Our task is to find, among 11 crystals of space group Fm-3m, a crystal whose Young's modulus equals 247.71 GPa within 9.00 GPa. Calculations with PBEsol in SIESTA are carried out for one candidate at a time. We begin from the values of formation energy found in earlier calculations, which are given for each candidate in the table.

| candidate | formation energy (eV/atom) |
|---|---|
| SrZr2PbO6 | −3.04 |
| SrGe2PbO6 | −1.89 |
| Sr6BiSbN2 | −1.16 |
| Cs2TaNbO6 | −2.59 |
| Ca6SiGeO2 | −1.69 |
| Ba2YNbO6 | −3.34 |
| TiSnPb2O6 | −1.96 |
| BaSrTa2O6 | −3.14 |
| LaMg3 | −0.13 |
| K2PtCl6 | −1.43 |
| Ca2TaAlO6 | −3.25 |

Earlier results for crystals of space group Fm-3m show that those with a higher formation energy mostly have a lower Young's modulus. This guides the choice of the next candidate. The search starts at Ca6SiGeO2, whose calculated Young's modulus is 127.20 GPa. Since the value is too low, the next candidate should have a lower formation energy. We choose SrZr2PbO6 (−3.04 eV/atom), which gives 232.40 GPa. The last two results suggest, on a straight line, a formation energy of about −3.24 eV/atom. We therefore calculate Ca2TaAlO6, whose formation energy of −3.25 eV/atom is the closest remaining, and obtain 294.77 GPa. A linear estimate from the last two results places the target near a formation energy of −3.09 eV/atom. The closest remaining candidate is BaSrTa2O6, with −3.14 eV/atom. It yields 252.57 GPa. This meets the requirement, and the search is complete after four runs.